What biaxial strain in the (010) plane gives Cd8Ni3Ir3 (C2/m) the mean nearest-neighbour distance we want?

The question here is which biaxial strain in the (010) plane brings the mean nearest-neighbour distance of Cd8Ni3Ir3 (C2/m) to 2.6764 Å, within 0.0006 Å. We answer it with PBE calculations in VASP 6.6.1. Results can be obtained for 0, +0.8, +1.6 and +2.4 % and nothing in between.

To begin with, a run at 0 % gives 2.6687 Å. With the current value too low, we can use a simple physical fact. Stretching a crystal usually moves its atoms apart. Following this, the search moves to +0.8 % and obtains 2.6761 Å. With this result inside the tolerance, the search is complete after two runs.